Looking for the biaxial strain in the (11-20) plane that gives MnTe (NiAs type) the wanted Fermi velocity

At which biaxial strain in the (11-20) plane does the Fermi velocity of MnTe (NiAs type) come to 3.265 ×10⁵ m/s, give or take 0.005 ×10⁵ m/s? We answer this with PBEsol runs in GPAW 26.7.0. The available settings are limited to 0, +0.5, +1 and +1.5 %, and the answer must be sought among these.

We started at 0 % and got 3.233 ×10⁵ m/s. Since the first run already used an extreme setting and its value was too low, the search can only move one way. +0.5 % is next and gives 3.265 ×10⁵ m/s. That matches 3.265 ×10⁵ m/s within the tolerance. Search finished.